The aim here is to find the pressure at which the density of NbPbNO2 (P4/mmm) reaches 8.252 g/cm³ within 0.020 g/cm³, using MACE-MPA-0 calculations in MACE. Runs are available at 0, 3, 6 and 12 GPa and at no other settings, which means the setting in question can only be one of these.

A first calculation at 6 GPa yields 8.505 g/cm³.

It is known that pressure raises the density. With the current value too high, this pointed the search toward 3 GPa, and the run there gave 8.378 g/cm³.

Drawing a straight line through the two most recent points puts the target at roughly 0.0 GPa, and the run at 0 GPa, the nearest available setting, yields 8.244 g/cm³.

Since the value is within the tolerance, the search ends at this run, having used three runs in total.